**Finding a crystal with a set effective hole mass among crystals that contain iodine**

In this section I try to find which of 9 crystals that contain iodine has an effective hole mass of 0.61 mₑ to within 0.03 mₑ, calculating the effective hole mass of one candidate after another with LDA in GPAW 26.7.0. The crystal structures used here had already been relaxed with PBE+D3(BJ) before these calculations were carried out. The table below gives the band gap for each candidate, taken from earlier calculations.

| candidate | structure | band gap (eV) |
|---|---|---|
| BiSbI6 | P312 | 1.76 |
| HfTiI8 | C2 | 0.94 |
| SbAsS2I2 | P2_1/m | 0.83 |
| BiI3 | P-31m | 2.01 |
| HfAsI | P3m1 | 1.18 |
| HfTiI8 | P2 | 0.94 |
| YBiI6 | R3 | 2.67 |
| LiAuI4 | P2_1/c | 0.38 |
| BiIO | P4/nmm | 1.40 |

The choice of candidates was guided by earlier results for crystals that contain iodine, which show that those with a larger band gap mostly have a larger effective hole mass as well. Starting with SbAsS2I2, the effective hole mass comes out as 0.53 mₑ. The result is too low, which points to a larger band gap. The next candidate is therefore HfTiI8 (C2), with a band gap of 0.94 eV, and it gives 0.59 mₑ. That is within the tolerance, which identifies this crystal as the one being searched for.